## Selection of a crystal by band gap from crystals of space group Pmn2_1

Among 13 crystals of space group Pmn2_1, one with a band gap of 4.5 eV, within 0.2 eV, was sought. Candidates were calculated one after another with G0W0@PBEsol in VASP. Before these calculations, the structures were relaxed with PBEsol. The table below gives the known mean atomic mass of every candidate.

| candidate | mean atomic mass (u) |
|---|---|
| Al2SeS | 41.2 |
| GaAlN2 | 31.2 |
| Ga2AsCl | 62.5 |
| FeAsI | 85.9 |
| FePI | 71.2 |
| Ga2AsBr | 73.6 |
| InAlN2 | 42.5 |
| Ga2AsP | 61.3 |
| ScAlN2 | 25.0 |
| FeSbI | 101.5 |
| Al2AsP | 40.0 |
| In2SeS | 85.2 |
| Li3PO4 | 14.5 |

The search drew on earlier results for crystals of space group Pmn2_1, in which a higher mean atomic mass mostly coincided with a smaller band gap.

The search began with Ga2AsBr, which gave 1.2 eV. Since the value fell short of the target, GaAlN2 was chosen for its lower mean atomic mass of 31.2 u. Its result was 4.4 eV. The match was found here, after two runs.